A crystal is sought among 12 crystals of three elements whose mean nearest-neighbour distance lies within 0.040 Å of 2.900 Å. The candidates are calculated in turn with LDA, run in CP2K.

The mean atomic mass of each candidate is known beforehand. The values are:

| candidate | mean atomic mass (u) |
|---|---|
| CoNi4Si10 (I4/m) | 38.3 |
| B4As3N (P-43m) | 35.3 |
| ZnCdTe2 (R-3m) | 108.2 |
| K3Na5S4 (P-43m) | 30.0 |
| Ca2TeSe (P4/mmm) | 71.7 |
| Al7As5P2 (R3m) | 44.7 |
| Cu3PS4 (Pm) | 43.7 |
| La2CdS4 (spinel) | 74.1 |
| MnZnTe2 (R3m) | 93.9 |
| NaBiO3 (R-3c) | 56.0 |
| Zn5HgTe6 (Cm) | 107.8 |
| Ti3GeO8 (P3m1) | 28.7 |

Among crystals of three elements, earlier results show a common trend: the higher the mean atomic mass, the larger the mean nearest-neighbour distance, in most cases. This trend directs the search.

The calculation for Cu3PS4, the first candidate, gives a mean nearest-neighbour distance of 2.161 Å. A candidate with a higher mean atomic mass should bring the value up. The next one is MnZnTe2, whose mean atomic mass is 93.9 u, and it gives 2.632 Å. This is too low, so a crystal with a higher mean atomic mass is taken next: ZnCdTe2, with 108.2 u. It gives 2.868 Å. This matches the target of 2.900 Å within the tolerance. The crystal sought has been found.